### A search for a target volume per atom of SiO2 (P6_422) by adjusting the strain along [11-20] under uniaxial stress

The aim is to find the strain along [11-20] under uniaxial stress at which the volume per atom of SiO2 (P6_422) reaches 13.831 Å³, within 0.005 Å³. Calculations with PET-OMAD-S in UPET 0.3.1 are used to answer this. The choice is limited to -1, -0.5, 0, +0.5 and +1 %, because runs were possible only at these settings.

The search begins at 0 %, and the result there is 13.856 Å³.

Up to this point the value was too high. It is known that stretching a crystal usually gives it more volume, so the search moved to -0.5 % and obtained 13.830 Å³.

This meets the target within the tolerance, which ended the search.